Finding a crystal with a given band gap among crystals that contain chlorine

Which of 17 crystals that contain chlorine has a band gap of 3.44 eV, within 0.10 eV? To find out, we calculate the band gap with vdW-DF-cx in SIESTA 5.4.2 for one candidate after another.

Earlier calculations give the formation energy for every candidate, as shown in the following table.

\begin{tabular}{lrr}
\hline
candidate & structure & formation energy (eV/atom) \\
\hline
ZrCl4 & P2/c & -2.119 \\
CuAuICl & Pmm2 & -0.107 \\
PdCl2 & R-3m & -0.475 \\
SnBN2Cl & I-4m2 & -0.420 \\
CaTiCl2O2 & Pmm2 & -2.740 \\
KAlNCl & R3m & -0.306 \\
NiCl2 & fluorite & -0.314 \\
Ti3SnN4Cl4 & Cmm2 & -1.500 \\
KCdCl3 & cubic perovskite & -1.798 \\
WMoN2Cl2 & P-6m2 & -0.277 \\
AlAuNCl & R3m & 0.079 \\
ZrPCl & P-4m2 & -1.027 \\
Sc2Br3Cl3 & R3 & -2.429 \\
CdCl2 & R-3m & -1.329 \\
KAl2TlCl8 & Cmmm & -1.825 \\
PdBrCl & P3m1 & -0.477 \\
AlAgPCl & R3m & -0.472 \\
\hline
\end{tabular}

For crystals that contain chlorine, earlier results suggest that a higher formation energy usually comes with a smaller band gap, and the search follows this.

The first candidate is AlAuNCl, whose band gap comes out at 0.00 eV.

The value lies below the target. The next candidate, ZrCl4, has a lower formation energy of -2.119 eV/atom and yields 3.46 eV.

That matches the target of 3.44 eV, so this crystal is the one sought.